To find which of 8 crystals that contain sulfur has an effective electron mass of 0.424 mₑ within 0.010 mₑ, calculations with PBE in PySCF were carried out candidate by candidate. The crystal structures had previously been relaxed with r2SCAN. The candidates are listed below together with their band gap, as determined in earlier calculations.

```
candidate          band gap (eV)
Sn2Pb4Te4SeS (Cm)          0.430
SnPb2Te2S (Cm)             0.381
Pb3SeS2 (I4/mmm)           0.385
SrS (rock salt)            2.854
Au3AsS3 (R3m)              0.365
HfSnSO2 (P4/mmm)           0.750
PbS (rock salt)            0.301
CsLi3S2 (P-3m1)            2.671
```

Earlier results for crystals that contain sulfur show that those with a larger band gap mostly have a larger effective electron mass. This relation was used to guide the choice of candidates. The first candidate is HfSnSO2, whose effective electron mass was calculated as 0.131 mₑ. Too low a result led to the choice of a crystal with a larger band gap, namely SrS (2.854 eV), which yielded 0.455 mₑ. A straight line through the last two results indicates a band gap near 2.653 eV. Among those left, CsLi3S2 (2.671 eV) is nearest and gave 0.420 mₑ. The result matches the target of 0.424 mₑ, and the search among the crystals was ended.